Which of 13 crystals of space group P6_3/mmc has a density of 5.677 g/cm³, within 0.200 g/cm³? We answer this by calculating candidates one by one with rev-vdW-DF2 in VASP 6.6.1. We already know the mean atomic mass of every candidate, as the table below shows.

\begin{tabular}{lr}
\hline
candidate & mean atomic mass (u) \\
\hline
MoS2 & 53 \\
MoSe2 & 85 \\
Ta2Al3Ir & 106 \\
MoTe2 & 117 \\
BAs & 43 \\
VTe2 & 102 \\
Se2C & 57 \\
TiTe2 & 101 \\
Zr2InN & 78 \\
AsF5 & 28 \\
BiF5 & 51 \\
HfSe2 & 112 \\
FeTe2 & 104 \\
\hline
\end{tabular}

The choice is guided by a trend seen in earlier results for crystals of space group P6_3/mmc: a higher mean atomic mass mostly comes with a higher density. The search opens with VTe2, whose density is 6.745 g/cm³. Since the result is too high, we move to MoSe2, whose mean atomic mass of 85 u is lower. Its result is 6.855 g/cm³. Here the rule of thumb fails: MoSe2 lies further from the target, which shows that the mean atomic mass is not the only factor. Since the result is too high, we move to Zr2InN, whose mean atomic mass of 78 u is lower. Its result is 7.446 g/cm³. Contrary to the rule of thumb, Zr2InN takes us further from the target. The mean atomic mass alone does not decide the outcome. Since the result is too high, we move to MoS2, whose mean atomic mass of 53 u is lower. Its result is 4.966 g/cm³. The last two results, taken along a straight line, point to a mean atomic mass of about 60 u. Among those left, Se2C with 57 u is nearest, and it gives 5.800 g/cm³. This is the crystal that was sought, so the search ends here.